### AlS (P6_3/mmc): finding the pressure that gives the wanted lattice parameter a

We want the lattice parameter a of AlS (P6_3/mmc) to be 3.548 Å, give or take 0.004 Å. The setting we change is the pressure. Each run is an HSE06+D3 calculation in VASP. Keep the available settings in mind. They are 0, 1.5, 3 and 6 GPa, and nothing in between.

First run: at 1.5 GPa, we get 3.522 Å.

The last value was too low. Since pressure usually shortens the lattice parameters, the right move is toward 0 GPa. The result there is 3.548 Å. The search ends here, after two runs, since this result meets the target within the tolerance.